La2Al4Ag3Pd3 (Amm2): solving for the biaxial strain in the (100) plane at a wanted volume per atom

For La2Al4Ag3Pd3 (Amm2), I searched for the biaxial strain in the (100) plane that gives a volume per atom of 18.713 Å³ within 0.030 Å³, using PET-MAD-S 1.6 in UPET. Only -2.4, -1.6, -0.8 and 0 % can be run, and nothing in between.

A first run at −2.4 % yields 18.616 Å³. Current result: too low. Stretching a crystal usually gives it more volume, so the correction points one way, and −0.8 % is the next run. It gives 18.964 Å³. Fitting a line through the last two results puts the target near −1.95 %. I ran the nearest setting, −1.6 %: 18.789 Å³. Neither −2.4 % nor −1.6 % gets within the tolerance, although the two are neighbours and their results enclose 18.713 Å³. Closest: −1.6 % (18.789 Å³). If the value varied linearly between them, the target would be reached at about −1.95 %.